The task is to identify, among 13 crystals that contain selenium, a crystal whose density equals 7.194 g/cm³ within 0.100 g/cm³. Calculations are performed with vdW-DF-cx in SIESTA 5.4.2 for one candidate at a time. The table below gives the known mean atomic mass of all candidates.

```
candidate           mean atomic mass (u)
In4TeSeS2 (Cm)                     91.25
LiBiSe2 (R-3m)                     93.47
RuSe2 (Pa-3)                       86.34
Ga3InTe2Se2 (P3m1)                 92.14
TiPt4Te6Se4 (P3m1)                127.31
Sn2TeSe (Pmn2_1)                  111.00
InTlSe2 (R3m)                     119.29
GaAgSe2 (P-4m2)                    83.88
Na5InSe4 (P2_1/m)                  54.57
PtSeS (P3m1)                      102.04
GeSb2Te3Se (R3m)                  111.13
CuSe (P6_3/mmc)                    71.26
Ta2Se4S (Cm)                      101.41
```

Since earlier results for crystals that contain selenium show a higher density mostly accompanying a higher mean atomic mass, this relation serves as a guide in the search. As the first candidate we take GeSb2Te3Se. Its density comes out at 6.140 g/cm³. Because the last result is too low, we move to TiPt4Te6Se4, whose mean atomic mass of 127.31 u is higher. The calculation yields 8.942 g/cm³. From the last two results on a straight line, the target lies at about 117.22 u in mean atomic mass. The run on InTlSe2 (119.29 u) gives 7.227 g/cm³. This crystal thus meets the target within the tolerance, which concludes the search after three runs.